Biaxial strain in the (0001) plane required for a given volume per atom of NaSrP (P-62m)

For NaSrP (P-62m), the biaxial strain in the (0001) plane is varied until the calculated volume per atom equals 24.988 Å³ within 0.040 Å³. All runs use PET-MAD-S 1.6 in UPET. Calculations are available only at the following settings: -1, -0.5, 0, +0.5 and +1 %.

The search begins at 0 %, which gives 25.284 Å³. The value so far is too high. Since stretching a crystal usually gives it more volume, the next run uses -1 %, which gives 24.899 Å³. Since the target is bracketed by the runs at -1 % and 0 %, an intermediate setting of -0.5 % is chosen. The result is 25.091 Å³. The search ends without a setting that satisfies the tolerance. Between the adjacent settings -1 % and -0.5 % the result crosses 24.988 Å³, but neither value is close enough. Of the two, -1 % comes closest with 24.899 Å³. Interpolating linearly, the target would be reached at about -0.77 %.